# The formation energy of crystals with the half-Heusler structure: a targeted search

Calculations with MACE-MPA-0 in MACE are used to identify which of 11 crystals with the half-Heusler structure has a formation energy of -0.709 eV/atom, within 0.060 eV/atom. The candidates are treated one at a time. Values of the volume per atom, known from earlier calculations, are tabulated below for all candidates.

```
candidate  volume per atom (Å³)
NiSnC                    14.207
AlCoNi                   13.883
PdGeAs                   18.891
YAuPb                    26.937
HfCoBi                   19.860
TiCoBi                   18.191
DyNiSb                   21.464
NiReAs                   15.147
ZrCoBi                   19.965
NaAlGe                   21.711
ScRhS                    18.137
```

For crystals with the half-Heusler structure, earlier results indicate that the formation energy is mostly lower where the volume per atom is larger. The choice of the next candidate follows this.

1. The first crystal calculated is TiCoBi, with the result -0.318 eV/atom.
2. Since the value is too high, a candidate with a larger volume per atom follows, namely ZrCoBi with 19.965 Å³. The calculation gives -0.415 eV/atom.
3. With the value too high, NaAlGe is chosen next for its larger volume per atom of 21.711 Å³. Its result is -0.022 eV/atom.
4. The result for NaAlGe moved away from the target, contrary to the rule of thumb, so the volume per atom is evidently not the only factor. The search continues. As the value exceeds the target, the next candidate is chosen with a larger volume per atom. This is YAuPb (26.937 Å³), which yields -0.683 eV/atom.

This crystal is the one looked for, and no further candidates need to be examined.